**Tuning the bulk modulus of HgSe (zinc blende) by share of Se replaced by S**

The question is at which share of Se replaced by S the bulk modulus of HgSe (zinc blende) comes to 64 GPa to within 1 GPa. It is answered by calculations with Stillinger-Weber in LAMMPS. The available settings are limited to 0, 25, 50, 75 and 100 %, and each run uses one of these.

An initial run at 50 % returns 59 GPa. Below target, direction unknown. Second run at 100 %: 69 GPa.

A straight line through the last two runs reaches the target at about 75 %. The nearest available setting is 75 %, which gives 64 GPa. This is within the tolerance, and the search ends.